## Search over biaxial strain in the (001) plane for a chosen strain normal to the plane of Cs2KInI6 (Fm-3m)

The strain normal to the plane of Cs2KInI6 (Fm-3m) depends on the biaxial strain in the (001) plane, and r2SCAN runs in VASP are used to find where it reaches 0.99 %, within 0.09 %. The set of permitted settings is limited to -2.4, -1.2, +1.2 and +2.4 %.

The first run, at -1.2 %, gives 0.45 %. It is known that a crystal that is stretched in a plane usually gets thinner across it. As the value so far is too low, -2.4 % is the appropriate next setting. It yields 0.94 %. This value is close enough to the target, and the search stops here.